The question is at which pressure the density of AlInP2 (R3m) reaches 3.56 g/cm³, within 0.01 g/cm³. This is answered by calculations with GFN1-xTB in tblite 0.8.0. It should be kept in mind that calculations are possible at 0, 0.5, 1 and 2 GPa and at no other settings.

At 2 GPa, a value of 3.66 g/cm³ is obtained. The value so far is too high. Since pressure raises the density, the next run uses 1 GPa, which gives 3.61 g/cm³.

From a straight line through the two most recent results, the target should be met near 0.00 GPa. The run was made at 0 GPa, the nearest possible setting, giving 3.56 g/cm³. That lies within the tolerance, and no further runs were needed.